In this section, the strain along [1-100] under uniaxial stress was sought at which the minimum direct gap of MoS2 (P6_3/mmc) reached 1.731 eV to within 0.005 eV. The runs were made with LDA in GPAW 26.7.0. The calculations started from structures that had already been relaxed with r2SCAN+D3(BJ). Only the settings -3, -2, -1 and 0 % were open to calculation.

At 0 %, the first calculation yielded 1.620 eV.

A value that was too low came from the first run, which had used the outermost setting. This left settings on a single side, and the run with −1 % that came next gave 1.662 eV.

A straight line through the last two runs reached the target at about −2.6 %. The nearest available setting was −3 %, which gave 1.730 eV.

The result was therefore close enough to the target of 1.731 eV, and no further runs were made.